Using HSE06@PBE in GPAW 26.7.0, we search for the strain along [11-20] under uniaxial stress that gives ZnS (wurtzite) a band gap of 3.383 eV, within a tolerance of 0.006 eV. Before these calculations, the crystal structures were relaxed with a different method, PBEsol. In this set of calculations, runs are possible at 0, +0.8, +1.6 and +2.4 % and nowhere in between.

Starting at +2.4 %, we obtain 3.371 eV. We started at the edge of the range and landed too low. From here the search can only go one way, so we try +0.8 %. This gives 3.435 eV.

Between +0.8 % and +2.4 % lies the answer, so we go to +1.6 % next. The result is 3.403 eV. The target of 3.383 eV lies between the results for +1.6 % and +2.4 %, but neither is within the tolerance. The closest is +2.4 %, with 3.371 eV. A straight line between the two results would reach the target at about +2.10 %.

Putting it all together, the runs appear below in the sequence they were carried out.

```
strain (%)  band gap (eV)
2.4                 3.371
0.8                 3.435
1.6                 3.403
```